The aim is to find, among 11 films that contain mercury, a crystal whose minimum direct gap is 1.779 eV to within 0.050 eV. Each candidate is calculated in turn with PBE using VASP 6.6.1. From earlier calculations, the mean nearest-neighbour distance of each candidate is already known:

| candidate | crystal structure | film | mean nearest-neighbour distance (Å) |
|---|---|---|---|
| Zn2Hg3Te4Se(010) | Cm | 4.5 Å | 2.6063 |
| CdHg2S3(11-20) | P3m1 | 8.5 Å | 2.5087 |
| ZnHgTeS(11-20) | R3m | 6.5 Å | 2.4405 |
| Zn3HgS4(010) | Cm | 3.9 Å | 2.2969 |
| HgTe(110) | zinc blende | 14.1 Å | 2.8258 |
| HgCdSe2(11-20) | P3m1 | 8.8 Å | 2.6369 |
| Hg3TeSe2(010) | Imm2 | 6.8 Å | 2.6897 |
| MgZn2HgO4(11-20) | P3m1 | 6.7 Å | 1.9551 |
| HgSe(110) | zinc blende | 8.9 Å | 2.6315 |
| TiHgN2(11-20) | P3m1 | 5.1 Å | 1.8968 |
| ZnHg2Te3(100) | Imm2 | 9.1 Å | 2.7045 |

For films that contain mercury, earlier results show that the minimum direct gap is mostly smaller where the mean nearest-neighbour distance is larger, so the search follows that trend.

Starting with CdHg2S3(11-20), the calculation gives 1.000 eV. The result is too low, so a crystal whose mean nearest-neighbour distance is smaller comes next. That is Zn3HgS4(010) (2.2969 Å), which gives 2.494 eV. The last two results, joined by a straight line, suggest a mean nearest-neighbour distance of about 2.3983 Å. That makes ZnHgTeS(11-20) the next choice, with 2.4405 Å, and it returns 1.061 eV. Unfortunately this one ends without a hit. Every result so far, read together with the rule that steered the search, points to a mean nearest-neighbour distance between 2.2969 Å and 2.4405 Å, and none of the candidates we haven't tried yet lies in that range. For the record, Zn3HgS4(010) came closest to 1.779 eV with 2.494 eV.